# Picking one of the crystals that contain zinc by its band gap

We have 10 crystals that contain zinc. We want one with a band gap of 1.20 eV, give or take 0.10 eV. Each candidate is calculated separately with r2SCAN in GPAW 26.7.0. The structures were relaxed beforehand. That was done with PBEsol.

We do know the mean atomic mass of every candidate. The table lists it:

\begin{tabular}{lrr}
\hline
candidate & structure & mean atomic mass (u) \\
\hline
Zn3Be3Te2Se3S & P31m & 62 \\
Zn6Te5Se & Cm & 92 \\
MgZnGe2O6 & R3 & 33 \\
Ba2ZnO3 & C2/c & 65 \\
ZnAl4Pd & R-3m & 47 \\
ZnCO3 & R-3c & 25 \\
ZnSnO3 & R-3 & 46 \\
Zn4Se3S & Cm & 66 \\
ZnTeO4 & F-43m & 43 \\
MgZn5Te6 & Pmm2 & 93 \\
\hline
\end{tabular}

Here is a rule of thumb for crystals that contain zinc. When the mean atomic mass is higher, the band gap is mostly smaller. Earlier results support this, and we use it to choose.

1. First up is ZnAl4Pd, which gives 0.00 eV.
2. Too low. We move to ZnCO3, whose mean atomic mass is lower at 25 u. That gives 4.36 eV.
3. Use the last two results for a linear estimate. It gives a mean atomic mass near 41 u. The best match left is ZnTeO4, at 43 u, which gives 2.42 eV.
4. That is too high. So we want a crystal whose mean atomic mass is higher. We take ZnSnO3, with a mean atomic mass of 46 u. It gives 2.11 eV.

Look at the window first. By our rule and the results, the mean atomic mass we want sits between 46 u and 47 u. Now look at what is left to try. Nothing untried lands between those two values. The nearest result came from ZnSnO3, with 2.11 eV.